# Finding the strain along [11-20] under uniaxial stress at which TiTaNbN3 (P-6m2) reaches a chosen density

The aim here is to find the strain along [11-20] under uniaxial stress at which the density of TiTaNbN3 (P-6m2) reaches 9.750 g/cm³, within 0.008 g/cm³. This is done with calculations using PBE in VASP 6.6.1. It should be kept in mind that runs are possible only at -1, 0, +1 and +2 %.

At 0 %, the first calculation gives 9.697 g/cm³. The current result is too low. From physics it is known that stretching a crystal usually lowers its density. Following this, the next run used −1 % and gave 9.751 g/cm³. This result is close enough to the target of 9.750 g/cm³, and the search stops after two runs. Interpolation between the runs gives about −0.98 % as the setting for exactly 9.750 g/cm³.